## Finding the biaxial strain in the (001) plane that gives Fe2CoNi (P4/mmm) a chosen mean nearest-neighbour distance

At what biaxial strain in the (001) plane does the mean nearest-neighbour distance of Fe2CoNi (P4/mmm) come to 2.4528 Å, give or take 0.0010 Å? This search answers the question with PET-OMat-S calculations run in UPET 0.3.1. Runs are available at -2.25, -1.5, -0.75 and 0 % and at no other settings.

We begin at 0 % and obtain 2.4624 Å. The value obtained so far is too high. Since stretching a crystal usually moves its atoms apart, the next run uses -0.75 %, which gives 2.4558 Å.

The change was in the right direction but too small. Going further, to -1.5 %, gives 2.4507 Å. Since -1.5 % and -0.75 % are neighbours among the available settings and the target of 2.4528 Å lies between their results, there is nothing further to try. Neither result is within the tolerance. The nearer one belongs to -1.5 %, at 2.4507 Å. Interpolating linearly between them, the target would be met at roughly -1.19 %.